At which pressure does Ga5AsP4 (R3m) have a mean nearest-neighbour distance of 2.354 Å, within 0.001 Å? The calculations below, done with PBEsol in ABINIT 10.8.3, answer this. We can only run the calculations at 0, 0.5, 1 and 2 GPa.

I started at 0 GPa, which gives 2.364 Å. The value so far is too high. Since pressure usually brings the atoms closer together, the next run was 0.5 GPa, which gave 2.359 Å. From a straight line through the last two points, the target falls at about 1.00 GPa. At 1 GPa, the nearest setting, the result is 2.354 Å. The target is met at 1 GPa, with 2.354 Å, after three runs in total.